**Biaxial strain in the (001) plane required for a given density of HfTi2IrSi4 (Pm)**

The task is to determine the biaxial strain in the (001) plane at which the density of HfTi2IrSi4 (Pm) reaches 7.96 g/cm³, within 0.02 g/cm³. This is addressed by calculations with MACE-MPA-0 in MACE. Only the following settings can be evaluated: -3, -1.5, 0, +1.5 and +3 %.

The first run, at +3 %, gives 7.86 g/cm³.

With the result too low, the next setting is chosen on the side indicated by physics: stretching a crystal usually lowers its density. The run at +1.5 % returns 7.95 g/cm³. This satisfies the tolerance, and the search is concluded.